The question is at which pressure the lattice parameter a of TaPbSe2 (P-6m2) reaches 3.463 Å, within 0.003 Å. Calculations with PBE in CP2K 2026.2 provide the answer. Calculations are available only at 0, 1, 2, 3 and 4 GPa, so the search is confined to these settings.

The search begins at 0 GPa, where the value is 3.483 Å.

Because pressure usually shortens the lattice parameters, a result that is too high points to the side of the range where 1 GPa lies, and the run at that setting gave 3.464 Å.

This is close enough to the target of 3.463 Å, and the search ended after two runs.